We have 11 crystals of the Cu3Au type and want one whose density of states near the Fermi level is 0.26 states/eV per atom, give or take 0.04 states/eV per atom. The density of states near the Fermi level is calculated with GPAW at the LDA level, one crystal at a time.

From earlier calculations we already know the mean nearest-neighbour distance of each candidate:

```
candidate  mean nearest-neighbour distance (Å)
ScPt3                                   2.7715
Ni3Ge                                   2.4679
LaTl3                                   3.3442
MnNi3                                   2.4439
MnPt3                                   2.7141
CrRh3                                   2.6257
Ag3Sn                                   2.9143
ScPd3                                   2.7591
NbW3                                    2.8335
CdAg3                                   2.8652
MnPd3                                   2.6930
```

Earlier results for crystals of the Cu3Au type show that those with a larger mean nearest-neighbour distance mostly have a lower density of states near the Fermi level. We use this to guide our choice.

The search starts with CrRh3, for which we obtain 0.89 states/eV per atom. Too high. Following the rule of thumb, we move to a larger mean nearest-neighbour distance and try Ag3Sn (2.9143 Å), which gives 0.28 states/eV per atom. This is within the tolerance, so this crystal is the one we were looking for.